# Pressure as a handle on the lattice parameter c of TaRuN2 (P-6)

So, for TaRuN2 (P-6), we're looking for the pressure where the lattice parameter c comes out at 5.6730 Å, within 0.0010 Å. Each run is a MACE-MPA-0 calculation in MACE 0.3.16. The runs available to us cover 0, 1.5, 3 and 6 GPa, and nothing in between.

At 0 GPa, the first calculation comes out at 5.6866 Å. We are too high at this point. The physics helps here: pressure usually shortens the lattice parameters. So we move to 1.5 GPa, and that gives 5.6796 Å. Put a straight line through the last two results and it crosses the target around 2.9 GPa. The closest setting on offer is 3 GPa, which gives 5.6725 Å. That is within the tolerance, so we stop.